# On the pressure required for a given lattice parameter a of FeNiPd2 (P2/m)

For FeNiPd2 (P2/m), the pressure is sought at which the lattice parameter a comes to 4.4840 Å, within 0.0030 Å. Each run is a calculation with PET-OMat-S in UPET. The set of settings at which calculations were possible is limited to 0, 4, 8 and 12 GPa.

A first run is made at 0 GPa, giving 4.5031 Å. The value obtained so far is too high. Since pressure usually shortens the lattice parameters, the next run uses 4 GPa, which gives 4.4847 Å. The result is therefore within the tolerance, and the search concludes.